The task is to find which of 12 films that contain gold has a work function of 4.18 eV, within 0.07 eV. The work function is calculated for one candidate at a time with PBE in VASP. Earlier calculations provide the mean nearest-neighbour distance for the candidates as follows.

```
candidate        crystal structure                     film  mean nearest-neighbour distance (Å)
Ni2AuSn(110)               Heusler                    8.8 Å                                2.635
AuSnBi(111)                      –   8 Å, Sn at the surface                                3.027
Mg5Au(10-10)                   R32                    7.7 Å                                2.795
In2AgAu(0001)                    –   7 Å, In at the surface                                2.924
Zn2Cu5Au3(110)                   –  10 Å, Zn at the surface                                2.643
NiCuAu(010)                      –   7 Å, Au at the surface                                2.483
Au7Mo2(111)                      –   9 Å, Mo at the surface                                2.724
AuPdPt2(100)                     –   9 Å, Au at the surface                                2.772
ScAu3(0001)               P6_3/mmc                   12.0 Å                                2.885
Zr10Zn3Au2(100)                  –   8 Å, Au at the surface                                2.891
Ni3Au3Pd2(111)                   –   8 Å, Au at the surface                                2.518
AuSn(10-10)              NiAs type                   15.3 Å                                2.840
```

Among films that contain gold, a larger mean nearest-neighbour distance mostly goes with a smaller work function, according to earlier results. This guides the choice of candidates. The first candidate is Zr10Zn3Au2(100), with a work function of 3.63 eV. Since the value is below the target, a crystal with a smaller mean nearest-neighbour distance is chosen next. This is AuPdPt2(100), at 2.772 Å, and it gives 5.54 eV. From the last two results, a linear estimate puts the target at about 2.857 Å in mean nearest-neighbour distance. Among those left, AuSn(10-10) is nearest at 2.840 Å, and its result is 4.14 eV. This crystal is the one that was looked for, and the search ends after three runs.